One candidate at a time, PET-MAD-S 1.6 calculations in UPET give the shear modulus of 12 crystals that contain boron until one reaches 37.5 GPa, within 4.0 GPa.

Known from earlier calculations, the mean nearest-neighbour distance values of the candidates are as follows.

| candidate | structure | mean nearest-neighbour distance (Å) |
|---|---|---|
| AlGa4BN6 | P3m1 | 1.8322 |
| In2BSb2As | Pm | 2.4275 |
| GaB2P3 | Imm2 | 2.0349 |
| Al2BSbP2 | P3m1 | 2.2208 |
| BSi2As | I-42d | 2.1163 |
| GaB5P6 | P31m | 2.0001 |
| InBAsP | Pmm2 | 2.2036 |
| B4P3N | P-43m | 1.7971 |
| AlB6P7 | R3m | 1.9896 |
| Al2Ga3In2BP8 | Pm | 2.2943 |
| ScBP2 | C2/m | 2.0801 |
| In2B3N5 | C2 | 1.6095 |

In earlier results on crystals that contain boron, mean nearest-neighbour distances and shear moduli mostly move in opposite directions: a larger mean nearest-neighbour distance, a lower shear modulus. That guides the choice.

1. The first candidate is AlGa4BN6. Its shear modulus comes out as 76.8 GPa.
2. To bring the value down, the next candidate has a larger mean nearest-neighbour distance: ScBP2 (2.0801 Å). It returns 67.5 GPa.
3. Too high. A crystal with a larger mean nearest-neighbour distance comes next: Al2Ga3In2BP8, at 2.2943 Å. It gives 48.3 GPa.
4. Linear estimate from the last two results: a mean nearest-neighbour distance near 2.4148 Å. Of the remaining candidates, In2BSb2As, at 2.4275 Å, comes nearest. Result: 27.1 GPa.

The search ends without a match. Judging by the results so far and the rule behind the search, the wanted crystal should have a mean nearest-neighbour distance between 2.2943 Å and 2.4275 Å. None of the untried candidates falls in that range. The closest result was that of In2BSb2As, at 27.1 GPa.